## Candidates for a target estimated Vickers hardness among crystals that contain aluminium

Sought: a crystal, out of 11 crystals that contain aluminium, whose estimated Vickers hardness is within 0.4 GPa of 3.5 GPa. Method: AM05. Program: SIESTA. One candidate per run. Values of the volume per atom from earlier calculations are given for each candidate in the table below.

```
candidate,structure,volume per atom (Å³)
AlN,wurtzite,10.5
AlGaIn2As4,P-42m,26.0
Al2SbP,P-4m2,24.9
AlSb,wurtzite,29.7
AlP,zinc blende,20.7
AlGaInAs3,P3m1,24.9
Al4AsP3,P-4m2,21.3
GaAlSb2,R3m,29.4
AlB3P4,P-43m,13.9
AlGaIn2Sb4,P-42m,32.3
GaAlAs2,R3m,23.3
```

For crystals that contain aluminium, earlier results indicate that the estimated Vickers hardness is mostly lower when the volume per atom is larger. This is used to select candidates.

The search begins with Al4AsP3, for which the calculated estimated Vickers hardness is 6.7 GPa. Since the result exceeds the target, the search turns to AlGaIn2As4, whose volume per atom is larger, at 26.0 Å³. Its result is 5.0 GPa. Linear estimate from the last two points: target at a volume per atom of about 30.1 Å³. Closest remaining candidate: AlSb, at 29.7 Å³. Result: 4.4 GPa. The value is above the target. The next candidate, AlGaIn2Sb4, has a larger volume per atom (32.3 Å³) and gives 3.6 GPa. This crystal satisfies the tolerance for the target value 3.5 GPa, which ends the search after four runs.